Calculations with r2SCAN in VASP 6.6.1 serve to find the strain along [001] under uniaxial stress at which the transverse strain of Ti3PtSi4 (Pm) equals 0.457 % within 0.050 %. Calculations are available only at -1.5, -0.75, +0.75 and +1.5 %.

The first run, at -0.75 %, gives 0.237 %.

It is known that a crystal that is stretched in one direction usually shrinks across it. As the current value is too low, the next run uses -1.5 % and gives 0.480 %. This is close enough to the target, and two runs suffice.